### The maximum zone-centre phonon frequency without LO shift of crystals of space group Immm: a search for a target value

There are 13 crystals of space group Immm to choose from. The aim is a maximum zone-centre phonon frequency without LO shift of 207.81 cm⁻¹, within 20.00 cm⁻¹. Candidates are calculated one after the other with PET-OMat-S in UPET. For each candidate, the volume per atom has already been calculated. We collect these values here.

| candidate | volume per atom (Å³) |
|---|---|
| AlIn5Sb6 | 28.02 |
| Hf3CN2 | 11.97 |
| AlCo2Ir | 12.57 |
| Co2RuSi6 | 13.77 |
| KNaCr2F8 | 15.27 |
| NbWSi2 | 15.29 |
| Ni3Pd2 | 12.74 |
| ZrNiGe2 | 16.99 |
| Zr3CN2 | 12.45 |
| Ge2PbTe3 | 30.00 |
| Ti3CN2 | 9.81 |
| CoPd2Si6 | 14.94 |
| Mn2Pt | 14.36 |

For crystals of space group Immm, earlier results indicate that the volume per atom and the maximum zone-centre phonon frequency without LO shift tend to move in opposite directions. This informs which candidate to try.

We begin with NbWSi2. The result is 387.19 cm⁻¹.

The value is too high. A larger volume per atom is called for, so ZrNiGe2 comes next (16.99 Å³). The result is 291.00 cm⁻¹.

This is too high. The next candidate should have a larger volume per atom. We take AlIn5Sb6, with a volume per atom of 28.02 Å³. It gives 206.20 cm⁻¹.

This is the crystal we were looking for.